The volume per atom of crystals that contain iodine: a screening study

We search 13 crystals that contain iodine for a crystal whose volume per atom is 28.7 Å³ to within 1.0 Å³. Each candidate is calculated separately with PBE, using the unnamed code. For all candidates, the mean atomic mass is known in advance:

| candidate | structure | mean atomic mass (u) |
|---|---|---|
| SnP2H5CI3 | Amm2 | 48 |
| BaI2 | Pnma | 130 |
| Cs2HgPdI6 | I4/mmm | 133 |
| Rb2HfI6 | Fm-3m | 123 |
| ZnCuIN | R3m | 67 |
| PbI2 | rutile | 154 |
| InCuPI | I2_12_12_1 | 84 |
| CaZnAsI | R3m | 77 |
| CsAuI3 | I4/mmm | 142 |
| Sc2Ni2I3N3 | P-6m2 | 63 |
| NaI3O8 | P-4 | 44 |
| CsRbHgPdI6 | I-4m2 | 129 |
| Cs2SnI3Cl3 | Fmm2 | 97 |

Earlier results for crystals that contain iodine show that those with a higher mean atomic mass mostly have a larger volume per atom, and we use this to guide the choice.

Cs2HgPdI6 is the first candidate. Its result is 44.9 Å³. Because the last result is too high, the next choice is InCuPI, a crystal with a lower mean atomic mass (84 u). It gives 28.1 Å³. This crystal therefore meets the target of 28.7 Å³, and the search is complete.